# Finding the biaxial strain in its plane at which GaInSeS (single layer) reaches a target mean nearest-neighbour distance

For GaInSeS (single layer), the question was which biaxial strain in its plane would bring the mean nearest-neighbour distance to 2.546 Å, within 0.001 Å. Runs with PBE in GPAW were made to settle it. Runs could be carried out only at -1.5, -0.75, 0, +0.75 and +1.5 %, so the search was restricted to these settings.

At 0 %, the first calculation gave 2.531 Å. At this stage the value was too low. It is known that stretching a crystal usually moves its atoms apart. The search therefore continued with +0.75 %, and the result was 2.538 Å. Treating the last two results as lying on a straight line gave an estimate of about +1.61 %, so the next run was made at +1.5 %, yielding 2.546 Å. The value was within the tolerance of the target, which ended the search.